Among 12 sheets that contain selenium, we look for one whose electron affinity is 5.6 eV, allowing 0.1 eV. Each candidate's electron affinity is calculated in turn using LDA in GPAW. All structures had been relaxed with r2SCAN before the properties were calculated with a different method. For reference, the table lists the band gap of each candidate, taken from earlier calculations.

```
candidate     band gap (eV)
GeSnSe4                0.19
SnSeS                  0.87
Ga3TeSe2               1.53
MoTeSe                 1.11
VReSe4                 0.95
WMoSe4                 1.45
Pt3Se4S2               1.28
ZrHfSn2Se8             0.55
Mo2TeSe2S              1.34
Bi2Sb2Te4SeS           0.60
ZrSeS                  0.72
GaSe                   1.77
```

Since earlier results for sheets that contain selenium show that a larger band gap mostly comes with a smaller electron affinity, we choose the next candidate with this in mind.

For the first candidate, MoTeSe, the calculation gives 4.2 eV. The result is too low, so we pick GeSnSe4, which has a smaller band gap of 0.19 eV. Its calculation gives 5.8 eV. The result is too high, so we pick ZrHfSn2Se8, which has a larger band gap of 0.55 eV. Its calculation gives 5.5 eV. We have therefore found the crystal in question and can stop here.